Which of these 11 crystals that contain germanium reaches a volume per atom of 11.6 Å³, within 0.6 Å³? Candidates are calculated singly with GFN1-xTB in tblite 0.8.0. The mean atomic mass of each candidate is already known:

```
candidate         mean atomic mass (u)
Ge2Sn (P-6m2)                       88
Si5Ge3Sn2 (Cm)                      60
Ge2Sn (Imm2)                        88
Ge5Sn (P-62m)                       80
Co2Ni2Si3Ge (P1)                    49
Si2Ge3Sn (Cm)                       65
Si4GeSn (Imm2)                      51
Ge5Sn (Imm2)                        80
Si2GeN4 (Imma)                      26
SiGe7 (I-42m)                       67
Si4Ge6SnPb (P1)                     73
```

Use the trend found earlier for crystals that contain germanium: a higher mean atomic mass mostly means a larger volume per atom.

The search begins with Si4Ge6SnPb, giving 25.1 Å³. This is too high, so a crystal with a lower mean atomic mass comes next: Si2GeN4, with a mean atomic mass of 26 u. It gives 9.4 Å³. To bring the value up, we choose a higher mean atomic mass. Co2Ni2Si3Ge has 49 u and gives 12.9 Å³. After three runs, the search for 11.6 Å³ stops without a match. The results and the search rule require a mean atomic mass between 26 u and 49 u, and none of the remaining candidates lies in that interval. The nearest value found was 12.9 Å³, for Co2Ni2Si3Ge.